Among 8 films with (001) faces that contain aluminium, we search for one with a work function of 4.12 eV within 0.03 eV. Candidates are computed one by one using PBEsol in SIESTA 5.4.2. The table below lists the mean nearest-neighbour distance of each candidate, known from earlier calculations.

```
candidate	crystal structure	film	mean nearest-neighbour distance (Å)
Li9Al4(001)	C2/m	15.5 Å	2.7033
Al(001)	fcc	22.1 Å	2.8238
Al5Co(001)	P2/m	6.5 Å	2.6121
Ti2AlRu2Si(001)	–	7 Å, Al at the surface	2.4455
Zn2Al5(001)	C2/m	8.3 Å	2.6859
Zr2AlPt(001)	–	8 Å, Al at the surface	2.7372
Ti3Al2Ga(001)	–	14 Å, Al at the surface	2.7504
Ti3AlGaSn(001)	–	14 Å, Sn at the surface	2.7513
```

Among films with (001) faces that contain aluminium, a larger mean nearest-neighbour distance has mostly gone with a larger work function in earlier results. The choice of candidates follows this trend. Starting with Zr2AlPt(001) yields 3.90 eV. A larger mean nearest-neighbour distance is needed, and Ti3AlGaSn(001) (2.7513 Å) is calculated next, returning 4.11 eV. Ti3AlGaSn(001) meets the target with 4.11 eV, after two runs.